We search for the biaxial strain in the (001) plane that sets the strain normal to the plane of Co2Ni3Si10 (Immm) to 1.502 % within 0.100 %. Each run uses PBEsol in VASP 6.6.1. Calculations are available only at -2, -1, +1 and +2 %.

We start at +1 %. This gives −0.728 %.

The result to date is too low. The next step follows from the fact that a crystal that is stretched in a plane usually gets thinner across it. Setting −2 % gives 1.462 %.

With this result inside the tolerance, the search stops.